The task is to set the biaxial strain in the (0001) plane so that the density of BiSbTe2 (P3m1) is 7.43 g/cm³, give or take 0.01 g/cm³. We use PBE+D3 calculations in CP2K. Only the following settings are possible for the runs: -3.6, -2.4, -1.2 and 0 %.

At -2.4 %, the first run gives 7.36 g/cm³.

It is known that stretching a crystal usually lowers its density. The current value is too low, so the next setting was -3.6 %. This run gave 7.43 g/cm³. This is within the tolerance, and the search is finished.